**Searching among crystals that contain tellurium for a prescribed mean nearest-neighbour distance**

Among 12 crystals that contain tellurium, a crystal with a mean nearest-neighbour distance of 2.9176 Å within 0.0200 Å is sought. The candidates are calculated one after another with PET-OMAD-S in UPET.

Known values of the mean atomic mass for the candidates are collected in the following table.

```
candidate,mean atomic mass (u)
YTlTeS (C2/m),113
ZnCd3Te4 (P3m1),114
RbAuTe (P6_3/mmc),137
Sc2GeTe2Se2 (Imm2),82
Pb4TeS3 (Cc),132
Li8Te3S (Pm-3m),39
ReWTeSe9 (P3m1),101
BiSb3Te5Se (Cm),129
Pb3Te2Se (Immm),159
Pb4Te2SeS (Pm),149
SnSb2Te4 (I-4m2),125
Mg4TeSe3 (P-43m),58
```

For crystals that contain tellurium, it is known from earlier results that the mean nearest-neighbour distance is mostly larger where the mean atomic mass is higher. This relation served as a guide in the search. The search is begun with BiSb3Te5Se, giving 2.9705 Å. This result is too high, so a crystal with a lower mean atomic mass is taken next: SnSb2Te4, with a mean atomic mass of 125 u. It gives 3.0243 Å. Against the expected trend, SnSb2Te4 gives a value further from the target. Evidently the mean atomic mass is not the sole factor, and further candidates are examined. To lower the result, a crystal with a lower mean atomic mass is selected: YTlTeS (113 u). Its calculation yields 2.9160 Å. This crystal meets the target within the tolerance and is thus the one being looked for.